**Electron affinity of MgSnO3 (R-3) as a function of thickness of a film with (0001) faces**

The aim is to set the thickness of a film with (0001) faces so that MgSnO3 (R-3) reaches an electron affinity of 3.25 eV, to within 0.03 eV. Calculations with PBE+D3(BJ) in VASP are used for this. The calculations used structures already relaxed with a different method, PBEsol. Runs are only possible at 4.7, 9.4, 14.1 and 18.8 Å.

A first calculation at 9.4 Å gives 3.05 eV. That is too low. One run cannot show which way to go, so we try a second setting, at 14.1 Å. It gives 3.16 eV.

Right direction, too small a step. The next run is at 18.8 Å, further on, and gives 3.24 eV. That is close enough to 3.25 eV. The search stops after three runs.

Here are all the runs from this section, listed in the order they were made.

\begin{tabular}{lr}
\hline
thickness (Å) & electron affinity (eV) \\
\hline
9.4 & 3.05 \\
14.1 & 3.16 \\
18.8 & 3.24 \\
\hline
\end{tabular}